Among 14 crystals of space group C2/c, we looked for a shear modulus of 54.19 GPa, within 6.00 GPa. The shear modulus was computed with PET-MAD-S 1.6 in UPET for one candidate at a time. For each candidate, the volume per atom is known from earlier calculations, as shown in the following table.

<table>
<tr><th>candidate</th><th>volume per atom (Å³)</th></tr>
<tr><td>YScAlN3</td><td>11.64</td></tr>
<tr><td>RbReN2F2</td><td>17.38</td></tr>
<tr><td>ScAlGaN3</td><td>9.68</td></tr>
<tr><td>Na3ClF2</td><td>15.65</td></tr>
<tr><td>Ta3WC4</td><td>10.91</td></tr>
<tr><td>HfZn3AlGa2</td><td>17.80</td></tr>
<tr><td>CsReN2F2</td><td>19.44</td></tr>
<tr><td>ScInN2</td><td>11.94</td></tr>
<tr><td>AlCuW2O8</td><td>10.41</td></tr>
<tr><td>AlAgW2O8</td><td>11.20</td></tr>
<tr><td>HfTaVC3</td><td>10.82</td></tr>
<tr><td>TiO2</td><td>16.15</td></tr>
<tr><td>BaTiS4</td><td>27.98</td></tr>
<tr><td>Sn3TeSe2</td><td>29.19</td></tr>
</table>

Earlier results for crystals of space group C2/c show that those with a larger volume per atom mostly have a lower shear modulus. We used this to guide the choice.

The first candidate is Na3ClF2. Its shear modulus is 14.15 GPa. The result falls short of the target. AlAgW2O8, with its smaller volume per atom of 11.20 Å³, gives 55.06 GPa. This crystal meets the target of 54.19 GPa, and the search ends.